# Tuning the mean nearest-neighbour distance of Ba2TiPbO6 (P4/mmm) by pressure

At what pressure would the mean nearest-neighbour distance of Ba2TiPbO6 (P4/mmm) reach 2.148 Å, within 0.003 Å? Calculations with PBEsol in VASP 6.6.1 were used to find out. Only a fixed set of settings was available for the simulations: 0, 4, 8 and 16 GPa.

A first calculation at 16 GPa yielded 2.124 Å. The value so far was too low. Since pressure usually brings the atoms closer together, the next run used 8 GPa, which gave 2.149 Å. That settled it. The result lay within the tolerance, and two runs had been enough.